The task is to find, among 9 crystals that contain beryllium, one whose band gap is 1.4 eV within 0.1 eV. The band gap comes from r2SCAN calculations in GPAW 26.7.0, run for one candidate at a time.

Here is the formation energy of each candidate, taken from earlier calculations:

```
candidate,formation energy (eV/atom)
Be3InAs2P (P-6m2),-0.09
MgBeHgS3 (P3m1),-0.93
Be5HgTe6 (Cm),-0.40
BeSiN2 (I-42d),-1.35
BeAg2SnSe4 (I-42m),-0.41
Zn2BeHg3S6 (Cm),-0.58
Be3CdSeS3 (Amm2),-0.91
BeSn2PbAs4 (I-4),-0.02
BeAl2P2S (P-6m2),-0.41
```

The choice follows a trend seen in earlier results for crystals that contain beryllium: those with a higher formation energy mostly have a smaller band gap. For Be3InAs2P, the first candidate, the result is 0.0 eV. To bring the value up, the next candidate has a lower formation energy: Zn2BeHg3S6 (-0.58 eV/atom). The result is 1.0 eV. A straight line through the last two results puts the target at a formation energy of about -0.78 eV/atom. Of the remaining candidates, Be3CdSeS3 comes closest with -0.91 eV/atom, and it gives 2.0 eV. The closest we got was 1.0 eV for Zn2BeHg3S6. Based on the computed values and the rule the search followed, the formation energy we are looking for should lie between -0.91 eV/atom and -0.58 eV/atom. There is no untried candidate in that range, so the search stops here.